## Screening crystals of space group Fd-3m that contain oxygen for a given minimum direct gap

This section identifies which of 8 crystals of space group Fd-3m that contain oxygen reaches a minimum direct gap of 2.388 eV to within 0.090 eV. Each candidate is calculated in turn with PBE in SIESTA.

Values of formation energy for all candidates, known from earlier calculations, are collected in the table below.

```
candidate	formation energy (eV/atom)
Lu2Ge2O7	-2.626
Cd2Sb2O7	-1.191
Ta2Cd2O7	-2.327
Nb2Cd2O7	-2.178
Y2Ge2O7	-2.670
Sc2Sn2O7	-2.341
Ga2Ge2O7	-1.540
In2Ge2O7	-1.626
```

Earlier results for crystals of space group Fd-3m that contain oxygen show that those with a higher formation energy mostly have a smaller minimum direct gap. This guides the choice of candidates.

The first candidate is Ga2Ge2O7, with a calculated minimum direct gap of 0.662 eV. To raise the result, we select Sc2Sn2O7, with a lower formation energy of -2.341 eV/atom. Its value is 2.494 eV. Linear estimation from the last two results points to a formation energy of about -2.295 eV/atom. We take Ta2Cd2O7, whose formation energy of -2.327 eV/atom is the closest available, and obtain 2.439 eV. This crystal meets the target, and no further candidates are examined.